The goal is a mean nearest-neighbour distance of 1.953 Å, within 0.001 Å, for Sc2AlGaO6 (P-6m2). The setting to adjust is the biaxial strain in the (0001) plane, and each run uses SevenNet-l3i5 in SevenNet. The settings that can be run are -3.6, -2.4, -1.2 and 0 %, and nothing in between.

Starting at 0 %, the result is 1.955 Å. So far the result is too high, and it is known that stretching a crystal usually moves its atoms apart. The search therefore continues with −2.4 % and obtains 1.948 Å. Next, a linear estimate from the last two runs gives about −0.7 %, so the run is made at −1.2 %. It gives 1.953 Å. Since this is within the tolerance, no further runs are needed. In total the search took three runs.